**Matching a desired entropy at 298 K among crystals that contain scandium**

Among 9 crystals that contain scandium, the search looks for one whose entropy at 298 K comes to 43.3 J/(K·mol of atoms), give or take 1.0 J/(K·mol of atoms), calculating candidates one by one with PBEsol in Quantum ESPRESSO 7.5. Each candidate comes with a known mean atomic mass, collected in the table below.

```
candidate	mean atomic mass (u)
Sc3AlC (Pm-3m)	35
ScSb (rock salt)	83
Sc2AlN3 (P-3m1)	26
YSc3Ag4 (Im-3m)	82
YScN2 (R3m)	40
MgScB4 (Pmmm)	19
ScHf3N4 (Pm-3m)	80
ScPt (CsCl type)	120
ScInAu2 (Heusler)	138
```

The choice is guided by a trend seen in earlier results for crystals that contain scandium: those with a higher mean atomic mass mostly have a higher entropy at 298 K as well.

The search starts with ScSb, which gives 35.0 J/(K·mol of atoms). The value lies below the target. A higher mean atomic mass is needed, and ScPt, with 120 u, gives 43.6 J/(K·mol of atoms). That falls inside the tolerance, so this is the crystal the search set out to find.